Among 8 crystals that contain aluminium, the workflow searches for one with a formation energy of -0.66 eV/atom within 0.10 eV/atom. The formation energy is obtained from PBEsol calculations in GPAW 26.7.0, one candidate at a time.

Earlier calculations provide the volume per atom for every candidate, as shown in the following table.

```json
[
  {"candidate": "AlCuAu2 (I-4m2)", "volume per atom (Å³)": 15.09},
  {"candidate": "Ti4AlGaC2 (P-6m2)", "volume per atom (Å³)": 13.51},
  {"candidate": "NbAlO4 (I-4m2)", "volume per atom (Å³)": 11.41},
  {"candidate": "TaAl7CuW2 (Cm)", "volume per atom (Å³)": 14.92},
  {"candidate": "LaAlO3 (cubic perovskite)", "volume per atom (Å³)": 10.81},
  {"candidate": "Al4Sb3P (I-42m)", "volume per atom (Å³)": 26.66},
  {"candidate": "Al2Ga2BiAs3 (Fmm2)", "volume per atom (Å³)": 24.93},
  {"candidate": "Al4Sb2AsP (I-42m)", "volume per atom (Å³)": 25.19}
]
```

Among crystals that contain aluminium, a larger volume per atom has mostly gone with a higher formation energy in earlier results. This trend guides the choice of candidates.

For the first candidate, TaAl7CuW2, the calculation gives -0.13 eV/atom. The result is above the target. The search therefore moves to a crystal with a smaller volume per atom, NbAlO4 (11.41 Å³), which gives -2.82 eV/atom. The last two results, joined by a straight line, meet the target at a volume per atom of about 14.23 Å³. Of the remaining crystals, Ti4AlGaC2 (13.51 Å³) is closest. It gives -0.79 eV/atom. The search ends here without a match. Judging by the results so far and the rule that guided the search, the wanted crystal should have a volume per atom between 13.51 Å³ and 14.92 Å³, yet none of the untried candidates falls in that range. The closest result came from Ti4AlGaC2, at -0.79 eV/atom.